### The biaxial strain in the (001) plane at which TiSi2O6 (C222) reaches a target volume per atom

We look for the biaxial strain in the (001) plane that brings the volume per atom of TiSi2O6 (C222) to 15.864 Å³ within 0.020 Å³, using PBE in VASP. Runs are possible at -2, -1, 0, +1 and +2 %, and at no other setting.

We begin with 0 %. The result is 15.991 Å³. We know that stretching a crystal usually gives it more volume. With the current value too high, this points to -1 %, which yields 15.867 Å³. This matches the target 15.864 Å³ within the tolerance, so no further run is needed. The search uses two runs.